To find the biaxial strain in the (10-10) plane for which the maximum atomic spin moment of NbCrSe2 (P-6m2) equals 3.66 μB within 0.01 μB, we run a series of RPBE calculations in VASP 6.6.1. Before these calculations, all structures were relaxed with PBEsol. The calculations are limited to a fixed set of settings, namely -2, -1, 0, +1 and +2 %.

A first calculation at +2 % yields 3.77 μB. Next came +1 %, which gave 3.73 μB. It was chosen because the first run, made at the outermost setting, had produced a value that was too high, leaving only the settings on one side. A linear estimate from the last two results puts the target near -0.7 %. We therefore run at -1 %, the closest available setting, and obtain 3.66 μB. With the result inside the tolerance around the target of 3.66 μB, the search is complete.